The aim is to find, among 8 crystals that contain lead, one whose band gap comes to 0.4 eV, within 0.1 eV. I ran rev-vdW-DF2 in CP2K 2026.2 for one candidate at a time. I took the crystal structures as relaxed with PBE and did not relax them again.

The table below gives the known mean atomic mass of every candidate.

| candidate | structure | mean atomic mass (u) |
|---|---|---|
| Zn3Cd2PbSe6 | Cm | 91.83 |
| Ge3PbTe2SeS | Pmm2 | 98.92 |
| YScPb | I4/mmm | 113.69 |
| MgGe2PbN4 | Cm | 54.10 |
| Ge2SnPb2C | P3m1 | 115.06 |
| SnPb6Se7 | I4/mmm | 136.76 |
| Sr2Hf2Pb2Bi | Cc | 165.09 |
| ScTaPb2O6 | Amm2 | 73.63 |

Earlier results show that, among crystals that contain lead, a higher mean atomic mass mostly goes with a smaller band gap. This guided which candidate I tried next.

First I calculated Zn3Cd2PbSe6 and got 1.1 eV.

Too high. I picked Ge2SnPb2C next, with a higher mean atomic mass of 115.06 u, and obtained 0.0 eV.

From a linear estimate through the last two results, the target lies near a mean atomic mass of 106.61 u. The closest remaining candidate is YScPb, at 113.69 u. It gave 0.0 eV.

Since the result was too low, the next candidate needed a lower mean atomic mass. I chose Ge3PbTe2SeS, with 98.92 u, and got 0.2 eV.

After four runs, I stopped the search without a match. Judging from the results so far and the rule that guided the search, the wanted crystal should have a mean atomic mass between 91.83 u and 98.92 u, but none of the untried candidates lies in that range. The closest result was that of Ge3PbTe2SeS, at 0.2 eV.